I looked for the strain along [1-100] under uniaxial stress at which AlGa2InO6 (R3) has a volume per atom of 10.392 Å³, within 0.008 Å³. The runs used PBE in VASP. The calculations can only be done at -4.5, -3, -1.5 and 0 %, so those are the values to pick from.

At -1.5 %, the result was 10.450 Å³.

The value is too high. From physics, stretching a crystal usually gives it more volume. So the next run uses -3 %. The result is 10.393 Å³. This lies within the tolerance of the target. The search took two runs.